At what strain along [001] under uniaxial stress does the density of Ta2O5 (C2/m) reach 5.779 g/cm³, to within 0.005 g/cm³? We answer this with PBEsol calculations in VASP 6.6.1. Since calculations could be done at 0, +0.8, +1.6 and +2.4 % only, the question must be answered among these values.

Starting at +0.8 %, we find 5.822 g/cm³. With the value too high, the relevant fact is that stretching a crystal usually lowers its density. Accordingly the next run uses +2.4 %, giving 5.767 g/cm³. The target is bracketed by +0.8 % and +2.4 %, so we run at +1.6 % next and find 5.794 g/cm³. The target of 5.779 g/cm³ lies between the results for +1.6 % and +2.4 %, which are neighbouring settings, but neither result is within the tolerance. The closer of the two is +2.4 %, at 5.767 g/cm³. A straight line between them would reach the target at about +2.04 %.